I searched 11 crystals that contain hafnium for a Young's modulus of 56.96 GPa within 10.00 GPa. The Young's modulus of each candidate was computed individually with PET-OMAD-S in UPET 0.3.1.

Earlier calculations give the formation energy for every candidate, as shown below.

```
candidate	formation energy (eV/atom)
HfTaN (P4/nmm)	-0.9053
Hf2SiC (R-3m)	-0.8113
HfPdSn (half-Heusler)	-0.7613
Zr2HfSi3N8 (P1)	-1.2523
Hf4Ta5VSi6 (P3)	-0.6858
ZrHfIn2 (Pmc2_1)	-0.1601
Hf4TiTa5Si6 (P3)	-0.7124
Hf2Ti2C3N (R3m)	-1.2191
HfTaCu2 (P-6m2)	0.2367
HfInAg2 (Heusler)	-0.0878
HfTiN2 (P4/nmm)	-1.9284
```

Earlier results for crystals that contain hafnium show that those with a higher formation energy mostly have a lower Young's modulus, and I used this to guide the choice.

I began with Zr2HfSi3N8, which gave 195.35 GPa.

The value was too high. Hf4Ta5VSi6 has a higher formation energy (-0.6858 eV/atom) and gave 207.44 GPa.

The result for Hf4Ta5VSi6 moved away from the target, against the rule of thumb, so the formation energy is not all that counts. With the result too high, a higher formation energy was called for, and HfTaCu2 (0.2367 eV/atom) came next, giving 59.97 GPa.

Its value matches the target of 56.96 GPa within the tolerance, so this is the crystal I was looking for.